At which share of Si replaced by Ge does SnSiO4 (P2) have a volume per atom of 16.21 Å³? A deviation of up to 0.03 Å³ is accepted. The search uses r2SCAN calculations run in VASP 6.6.1. Calculations can be performed at 0, 33.3, 66.7 and 100 % and at no other setting.

The first run is made at 66.7 %. It gives 16.04 Å³. The value falls short of the target. One result does not fix the direction. A second run at 0 % yields 15.61 Å³.

By a straight line through the last two points, the target lies near 93 %. 100 % is the nearest setting available. It yields 16.19 Å³. The target of 16.21 Å³ is met within the tolerance. The search stops here.